## Dependence of the density of Ti2Ga2GeSn (P4mm) on strain along [110] under uniaxial stress

Target: a density of 6.67 g/cm³ ± 0.01 g/cm³ for Ti2Ga2GeSn (P4mm). Parameter varied: strain along [110] under uniaxial stress. Method: PBEsol, VASP 6.6.1. The available settings are limited to -1, -0.5, 0, +0.5 and +1 %, and each run uses one of these.

The first run is made at 0 % and gives 6.71 g/cm³.

The current result is too high. It is known that stretching a crystal usually lowers its density, so the search moves to +1 %, where the value is 6.67 g/cm³. With this result inside the tolerance, the search is concluded.